**The longitudinal speed of sound of crystals of two elements: selecting a candidate with a desired value**

The aim here is to identify, among 10 crystals of two elements, a crystal whose longitudinal speed of sound equals 5.5 km/s within 0.1 km/s. Candidates are calculated one after another with PET-OMAD-S in UPET. The candidates, together with their volumes per atom from earlier calculations, are listed below.

```
candidate  structure  volume per atom (Å³)
RuTe2           Pa-3                 21.81
V2Pd          P4/nmm                 13.52
LuAu       CsCl type                 21.23
Ge9Sn            R3m                 23.95
TaAu          P4/mmm                 16.87
Al3Pt2         P-3m1                 15.86
InP         P4_2/mnm                 26.82
SnN3            R-3m                 10.73
SrBr2       fluorite                 32.48
NbW4          I4/mmm                 16.04
```

Previous results for crystals of two elements indicate that the longitudinal speed of sound is mostly lower where the volume per atom is larger. This relation informs the selection. The search begins with Al3Pt2, whose longitudinal speed of sound is calculated to be 5.1 km/s. Being too low, this value points to a crystal with a smaller volume per atom. V2Pd, with 13.52 Å³, is calculated next and gives 5.5 km/s. This crystal thus satisfies the criterion, and the search ends here.